Which biaxial strain in the (001) plane gives the band gap we want for Na2PtH4 (I4/mmm)

We want the biaxial strain in the (001) plane at which Na2PtH4 (I4/mmm) has a band gap of 2.018 eV, to within 0.006 eV. To find it we run PBE in CP2K at several settings. Keep in mind that the geometries were taken from a PBEsol relaxation done beforehand. Runs are possible only at -1, 0, +1 and +2 %.

We start at 0 % and get 2.067 eV. Too high, but one point says nothing about the direction. A second run at +1 % gives 2.105 eV. A straight line through the last two runs reaches the target at about -1.3 %. The nearest setting we can use is -1 %, and it gives 2.021 eV. That is close enough to 2.018 eV to count, so the search ends after three runs.